**Finding the biaxial strain in the (001) plane that gives RbSr3AsSe2 (P4/mmm) a chosen volume per atom**

The question is this. At what biaxial strain in the (001) plane does the volume per atom of RbSr3AsSe2 (P4/mmm) reach 35.2 Å³, within 0.1 Å³? We answer it with vdW-DF-cx calculations in SIESTA. We can only run the calculations at -3, -2, -1 and 0 %.

Run one, at 0 %, returns 35.9 Å³.

So far the value is too high. Since stretching a crystal usually gives it more volume, the search moves to -1 %. The result is 35.2 Å³. The target is met, so the search finishes.